The question is which pressure brings the density of ZnTe (zinc blende) to 5.66 g/cm³, within 0.01 g/cm³. Calculations with PBE+U in VASP 6.6.1 answer it. Runs are possible only at 0, 0.5, 1, 1.5 and 2 GPa.

The search starts at 2 GPa. The result is 5.72 g/cm³. So far the result is too high. Since pressure raises the density, the next setting is 1 GPa. It gave 5.60 g/cm³. Fitting a straight line to the last two points puts the target at about 1.50 GPa. The run at 1.5 GPa, the nearest option, gives 5.66 g/cm³. This is close enough to 5.66 g/cm³. The search is complete.